We search 12 films that contain titanium for a work function of 4.9 eV, within 0.1 eV, with one PBEsol calculation in Quantum ESPRESSO per candidate. The table lists the mean nearest-neighbour distance of each candidate from previous calculations.

```
candidate	crystal structure	film	mean nearest-neighbour distance (Å)
Ti9Se2(010)	Pbam	7.7 Å	2.65
Ti2NbW3C6(010)	C2/m	13.8 Å	2.12
TiSi(001)	Pnma	5.0 Å	2.45
Ti2CrN3(10-10)	P-3m1	7.7 Å	1.92
TiSi2(100)	Fddd	3.6 Å	2.45
TiW3(010)	Cmmm	6.7 Å	2.69
TiAl2Cu(100)	Pmn2_1	4.1 Å	2.52
Ti2Ir2Si3Ge(010)	–	9 Å, Ge at the surface	2.40
TiPt3(111)	Cu3Au type	13.5 Å	2.66
TiTa2C3(001)	Immm	14.0 Å	2.16
Ti5C2N3(100)	C2/m	6.7 Å	2.00
Ti4VN5(001)	Immm	14.8 Å	2.04
```

Previous results for films that contain titanium link a larger mean nearest-neighbour distance mostly to a larger work function, and the choice is based on this.

1. TiSi2(100) comes first and gives 4.0 eV.
2. This is too low, so a crystal with a larger mean nearest-neighbour distance follows: TiW3(010) (2.69 Å), which gives 4.9 eV.

This result is within tolerance of the target, so this is the crystal sought.